**Share of Sn replaced by Pb required for a target maximum zone-centre vibration frequency in CoSn2 (I4/mcm)**

At which share of Sn replaced by Pb does the maximum zone-centre vibration frequency of CoSn2 (I4/mcm) come to 213 cm⁻¹, within 4 cm⁻¹? Calculations with PBEsol in the unnamed plane-wave code are used to answer this. Results can be obtained for 0, 25, 50, 75 and 100 %, and for no setting in between or beyond.

A first run at 50 % yields 195 cm⁻¹. The result lies below the target. With only one run the trend is unknown, so 0 % is tried next and gives 231 cm⁻¹. The linear estimate from the last two runs is about 25 %. The closest setting that can be run is 25 %, and it gives 212 cm⁻¹. With this result the target of 213 cm⁻¹ is met within the tolerance, after three runs in total.